## Search over pressure for a given volume per atom of ZrPbSeO2 (P4/mmm)

At which pressure does the volume per atom of ZrPbSeO2 (P4/mmm) come to 18.047 Å³, within 0.090 Å³? Calculations with r2SCAN in the unnamed code are used to answer this. Results can be obtained for 0, 3, 6 and 12 GPa, and for no setting in between or beyond.

Starting at 0 GPa, the result is 18.966 Å³. So far the result is too high. It is known that pressure lowers the volume per atom. This points to 3 GPa as the next setting, and it gives 18.445 Å³. A straight line through the last two runs reaches the target at about 5.3 GPa. The nearest available setting is 6 GPa, which gives 18.000 Å³. This meets the target: at 6 GPa, the result is 18.000 Å³, after three runs in total.